The question addressed here is which share of Si replaced by Sn yields a Debye temperature of 229.0 K for SiGe (wurtzite), within 7.0 K. It is answered by PET-OMAD-S calculations in UPET 0.3.1. Runs can be carried out at 0, 33.3, 50, 83.3 and 100 % and at no other settings.

The search is started at 50 %, which yields 294.2 K.

A second run is required because the first value lies above the target and a single point does not indicate the direction. At 83.3 %, 243.4 K is obtained.

The last two runs define a straight line that meets the target near 93 %. The closest setting that can be used is 100 %, which gives 226.7 K.

This is within the tolerance of the target, 229.0 K, and the search was ended after three runs.